Finding the pressure that gives BaCrSb2 (I4/mmm) a chosen lattice parameter a

The pressure is varied for BaCrSb2 (I4/mmm). The aim is a lattice parameter a of 4.244 Å, with a tolerance of 0.008 Å. VASP 6.6.1 computes each run with PBE. The search is limited to the settings 0, 2, 4 and 6 GPa.

The first run is at 0 GPa. It gives 4.400 Å. The value so far is too high. We know that pressure usually shortens the lattice parameters. The next setting is therefore 4 GPa. It gives 4.286 Å. From the last two runs, a straight line gives about 5.5 GPa. We take 6 GPa, the nearest setting. It returns 4.242 Å. This matches the target of 4.244 Å within the tolerance. The search ends after three runs.